This section follows a search for the biaxial strain in the (100) plane that brings the Poisson's ratio of AlInP2 (P-4m2) to 0.2873, with a tolerance of 0.0010, based on PBEsol runs in Quantum ESPRESSO. Runs are available at 0, +0.8, +1.6 and +2.4 % and at no other settings, which means the setting in question can only be one of these.

Starting at +2.4 %, the calculation gives 0.2583. With the first run placed at an extreme setting and its result too low, the remaining choices all lay on one side of it. The search therefore continued with +1.6 %, and the result there was 0.2682.

A straight line through the last two runs reaches the target at about +0.06 %, so the nearest available setting, 0 %, is taken next and gives 0.2867. Since the value is within the tolerance, the search ends at this run, having used three runs in total.